Which of 9 films that contain lanthanum has a band gap of 2.111 eV, within 0.100 eV? We compute the band gap one candidate at a time with PBE in Quantum ESPRESSO 7.5.

Earlier calculations give the mean nearest-neighbour distance of each candidate:

\begin{tabular}{lrrr}
\hline
candidate & crystal structure & film & mean nearest-neighbour distance (Å) \\
\hline
LaNbO4(001) & I4\_1/a & 8.8 Å & 1.963 \\
LaAgO2(11-20) & R-3m & 3.8 Å & 2.079 \\
LaY(11-20) & R3m & 3.7 Å & 3.436 \\
Ca2La(0001) & – & 9 Å, Ca at the surface & 3.767 \\
LaPb3(111) & Cu3Au type & 8.6 Å & 3.442 \\
La3ScIn2(10-10) & P-3m1 & 4.8 Å & 3.272 \\
LaAlO3(100) & I4/mcm & 8.1 Å & 1.979 \\
La2TeO2(101) & I4/mmm & 7.9 Å & 2.501 \\
LaCuSeO(100) & P4/nmm & 6.1 Å & 2.344 \\
\hline
\end{tabular}

Following earlier results for films that contain lanthanum, in which a larger mean nearest-neighbour distance mostly came with a smaller band gap, the choice is made accordingly.

1. Starting with La3ScIn2(10-10), the band gap comes out as 0.000 eV.
2. Below the target, hence LaCuSeO(100) next, whose mean nearest-neighbour distance of 2.344 Å is smaller. Result: 0.992 eV.
3. Since the value is too low, we pick LaNbO4(001) with its smaller mean nearest-neighbour distance (1.963 Å) and obtain 3.923 eV.
4. A straight line through the last two results puts the target at a mean nearest-neighbour distance of about 2.199 Å. Closest among those left is LaAgO2(11-20) (2.079 Å), which gives 2.745 eV.

No untried candidate has a mean nearest-neighbour distance between 2.079 Å and 2.344 Å, the range indicated by the results and the search rule. The search therefore ends after four runs without a match, with LaAgO2(11-20) closest at 2.745 eV.